At which strain along [100] under uniaxial stress does the uniaxial stress of NiWSe4 (P2/c) reach -0.6 GPa, within 0.1 GPa? This is answered by calculations with r2SCAN in the unnamed code. Within this protocol, a run can be made at each of -1.5, -0.75, +0.75 and +1.5 %, and at no setting outside this list.

At +1.5 %, the starting point, the calculation gives 1.2 GPa.
The present result is too high, and more stretching needs more tensile stress. This points to +0.75 % as the next setting. There the value comes out at 0.6 GPa.
A straight line through the last two runs reaches the target at about -0.75 %. The nearest available setting is -0.75 %, which gives -0.6 GPa.
The deviation from the target is now within the tolerance. The search therefore ends after three runs.